The aim was to find the biaxial strain in the (001) plane for which the mean nearest-neighbour distance of TiSi2C3 (I-4m2) equals 1.9342 Å to within 0.0020 Å. To this end, PBE calculations were run with CP2K 2026.2. Only the settings -2, -1, 0, +1 and +2 % can be used for the runs.

The first run, at 0 %, gave 1.9253 Å.

So far the result is too low. It is known that stretching a crystal usually moves its atoms apart. Accordingly, +1 % is chosen as the next setting, and 1.9331 Å is obtained. This lies within the tolerance, and the search is ended.